## Search among crystals that contain nitrogen for a crystal with a prescribed density

Among 13 crystals that contain nitrogen, we searched for one with a density of 3.75 g/cm³, within 0.30 g/cm³, calculating one candidate at a time with the unnamed code at the r2SCAN+D3(BJ) level.

Each candidate's mean atomic mass, known in advance, is listed below.

```
candidate           mean atomic mass (u)
H4SeCN2 (P-42_1m)                     15
H2C8SNF3 (P-1)                        13
SiCN2 (Pmn2_1)                        17
H7C14N2F (P-1)                         9
MoN (P6_3mc)                          55
Ga6AsN5 (P31m)                        47
ScInN2 (C2/m)                         47
Lu3InN4 (C2/m)                        87
MoN (zinc blende)                     55
Si3Ge3N8 (P-6)                        30
Ca6GaN5 (P6_3/mcm)                    32
B3PN2 (Amm2)                          15
CuSeCN (P6_3mc)                       42
```

For crystals that contain nitrogen, earlier results indicate that the density is mostly higher where the mean atomic mass is higher. We use this to guide the choice.

1. For the first candidate, SiCN2, the calculation gives 3.19 g/cm³.
2. Being too low, this led us to a candidate with a higher mean atomic mass, namely Ca6GaN5 (32 u), for which the calculation gives 3.09 g/cm³.
3. Contrary to the rule of thumb, the result for Ca6GaN5 moved away from the target, which shows that the mean atomic mass alone does not determine the outcome. With the result below the target, we turned to CuSeCN, whose mean atomic mass of 42 u is higher, and found 3.65 g/cm³.

As this value agrees with 3.75 g/cm³ within the tolerance, this is the crystal sought, and the search ends here.